**Finding the strain along [001] under uniaxial stress that gives ZrHfSe4 (I-4m2) a chosen transverse strain**

The aim here is a transverse strain of −0.107 % for ZrHfSe4 (I-4m2), to within 0.020 %, by adjusting the strain along [001] under uniaxial stress. Each trial is a calculation with PBE in CP2K. Only the following settings can be computed: -3, -1.5, +1.5 and +3 %.

The search opens at −3 %, with a result of 0.224 %. With the current result too high, physics offers a clear hint: a crystal that is stretched in one direction usually shrinks across it. Following that hint, the search moves to −1.5 %, which gives 0.112 %. A linear estimate from the last two runs puts the target near +1.4 %. The nearest setting we can use is +1.5 %, and it yields −0.112 %. This result is within the tolerance, which brings the search to an end.